# Picking a crystal by effective hole mass from crystals of space group Imm2

Aim: find which of 8 crystals of space group Imm2 reaches an effective hole mass of 0.098 mₑ, give or take 0.020 mₑ. Method LDA, program CP2K, one crystal at a time. Structure relaxation was done earlier, with r2SCAN. The minimum direct gap of every candidate is known from earlier calculations. I list them here.

```
candidate    minimum direct gap (eV)
Al2Ga2InN5                     1.543
Ga5As3P2                       0.679
Cd5SeS4                        0.578
Zn5Te2Se2S                     0.851
Zn5SeS4                        1.559
Al2Ga2InAs5                    0.515
YScGaN3                        1.483
AlGaTeS2                       1.953
```

Earlier results for crystals of space group Imm2 show that those with a larger minimum direct gap mostly have a larger effective hole mass. I use this to choose the next candidate. I begin with Cd5SeS4 and get 0.210 mₑ. The result is too high. Next is Al2Ga2InAs5, with a minimum direct gap of 0.515 eV, which is smaller. It gives 0.110 mₑ. This is the crystal sought. Search finished after two runs.